We want a crystal with a minimum direct gap of 2.23 eV, to within 0.20 eV, from a list of 15 crystals of four elements. The calculations, with r2SCAN in VASP, go one candidate at a time.

The table below gives the volume per atom for each candidate, taken from earlier calculations.

```
candidate,structure,volume per atom (Å³)
CaHf2PbO6,I-42m,13.29
Al4Sb2AsP,Pmm2,25.36
ZrHf2Ge2O10,R3m,10.08
Ag6AsPO8,P23,14.06
RbScTi2O6,I-42m,11.36
ZrTiSn2O6,Fm-3m,13.10
YAl2GaN4,C2/m,10.22
AlAgPt2F12,P-1,13.07
Zn2CdTeSe2,P3m1,26.60
AlGaIn2N4,Pm,13.21
BaSrCd4As4,P-3m1,26.85
ZrHfGe2O8,Pm,11.35
BaMgC2O6,R-3m,12.09
CsSnIBr2,Amm2,42.27
ZnHgTeS,Pmm2,27.04
```

The choice of candidates is guided by what earlier results show for crystals of four elements: a larger volume per atom usually comes with a smaller minimum direct gap.

The calculation for ZnHgTeS, the first candidate, gives 0.18 eV.

The last result lies below the target, which calls for a smaller volume per atom. The candidate Ag6AsPO8, at 14.06 Å³, yields 0.38 eV.

To bring the value up toward the target, we take ZrHf2Ge2O10, with a smaller volume per atom of 10.08 Å³. Its result is 2.51 eV.

Joining the last two results with a straight line points to a volume per atom near 10.60 Å³. The closest remaining candidate is YAl2GaN4, at 10.22 Å³, which yields 2.44 eV.

This is too high, so the next candidate should have a larger volume per atom: RbScTi2O6, with 11.36 Å³. It gives 2.32 eV.

The target of 2.23 eV has now been reached closely enough, and this crystal ends the search after five runs.